## Data for crystals that contain tantalum: locating a given band gap

Calculations with PW91 in GPAW 26.7.0 are used to find, among 12 crystals that contain tantalum, one whose band gap is 2.0 eV within 0.1 eV. Candidates are taken one at a time. Before these calculations, the crystal structures were relaxed with PBEsol. Known values of mean atomic mass for the candidates are as follows.

```json
[
  {"candidate": "NaTa3O8 (Pmmn)", "mean atomic mass (u)": 57.82},
  {"candidate": "LuTaO4 (P-4m2)", "mean atomic mass (u)": 69.99},
  {"candidate": "TaNbAg2O6 (R-3)", "mean atomic mass (u)": 58.56},
  {"candidate": "LiTa3O8 (Pmmn)", "mean atomic mass (u)": 56.48},
  {"candidate": "TiTa3 (R-3m)", "mean atomic mass (u)": 147.68},
  {"candidate": "TaWMo2N4 (P3m1)", "mean atomic mass (u)": 76.59},
  {"candidate": "Na2TaNbO6 (R3)", "mean atomic mass (u)": 41.58},
  {"candidate": "SrCaTaFeO6 (F-43m)", "mean atomic mass (u)": 46.05},
  {"candidate": "Ba2TaBiO6 (C2/m)", "mean atomic mass (u)": 76.06},
  {"candidate": "ScTaSn2 (Pmn2_1)", "mean atomic mass (u)": 115.83},
  {"candidate": "TaAlO4 (Cmmm)", "mean atomic mass (u)": 45.32},
  {"candidate": "HfTa3NbC5 (Cm)", "mean atomic mass (u)": 87.43}
]
```

Earlier results for crystals that contain tantalum show that those with a higher mean atomic mass mostly have a smaller band gap. This trend, which holds for crystals that contain tantalum, guides the choice of candidates.

The first calculation, for ScTaSn2, yields 0.0 eV.

That falls short, so the next candidate is LuTaO4, with a lower mean atomic mass of 69.99 u. The calculation gives 2.0 eV.

The search therefore ends here, after two runs, with this crystal as the answer.